# Crystals that contain silicon: selection by maximum zone-centre phonon frequency without LO shift

Which of 9 crystals that contain silicon has a maximum zone-centre phonon frequency without LO shift of 878.39 cm⁻¹, within 20.00 cm⁻¹? Candidates are calculated one by one with SevenNet-l3i5 in SevenNet 0.13.0. Earlier calculations supply volume per atom for all candidates, listed below.

```
candidate	structure	volume per atom (Å³)
MnPtSi	half-Heusler	16.98
ZrV3Si8	Cm	13.93
SiGe4Sn5	R3m	29.24
TiCo6Si6	P6/mmm	11.77
Zn4SiGeO8	P3m1	11.43
Ta3Mo3Si2C4	P-3m1	12.66
Hf2V2Si3Ge	Pm	15.74
ScGaSi2O7	C2	11.17
CoPdSi2Ge2	R-3m	15.41
```

Among crystals that contain silicon, earlier results link a larger volume per atom to a lower maximum zone-centre phonon frequency without LO shift in most cases. The search uses this to pick the next candidate. Starting point TiCo6Si6, result 495.55 cm⁻¹. The result is below target, so ScGaSi2O7, with a smaller volume per atom of 11.17 Å³, is next. It gives 1091.33 cm⁻¹. This is too high, so a crystal with a larger volume per atom comes next: Zn4SiGeO8, whose volume per atom is 11.43 Å³. It gives 866.90 cm⁻¹. Target met. This crystal ends the search after three runs.